Screening crystals of space group Pmmm by Young's modulus

We search 11 crystals of space group Pmmm for one with a Young's modulus of 331.93 GPa within 3.00 GPa, calculating the Young's modulus with rigid-ion Morse in LAMMPS 22 Jul 2025 for one candidate at a time.

Earlier calculations provide the volume per atom for every candidate, as the following table shows.

```
candidate   volume per atom (Å³)
Si3SnO8                     9.22
ZrSiGe2O8                  10.07
BaSrZrSnO6                 14.17
Ti2SiSnO8                  10.32
TiGeO4                      9.92
SiGeO4                      8.88
ZrSiGeSnO8                 10.68
Ti2GeSnO8                  10.56
Zr3GeO8                    12.03
ZrGeO4                     11.25
GeSnO4                     10.69
```

For crystals of space group Pmmm, earlier results link a larger volume per atom to a lower Young's modulus in most cases, which directs the search.

The search begins with Si3SnO8, which yields 335.05 GPa.

Being above the target, this points to a crystal with a larger volume per atom, and TiGeO4, at 9.92 Å³, yields 367.07 GPa.

With TiGeO4, the result moves the wrong way, against the rule of thumb. This means volume per atom does not account for everything, and we go on with the search. Since the result is too high, the next candidate has a larger volume per atom. For ZrGeO4 (11.25 Å³), we obtain 317.51 GPa.

The straight line through the last two results meets the target at a volume per atom of about 10.86 Å³, so GeSnO4, with 10.69 Å³, comes next. It gives 331.45 GPa.

This crystal meets the requirement, and no further candidates need checking.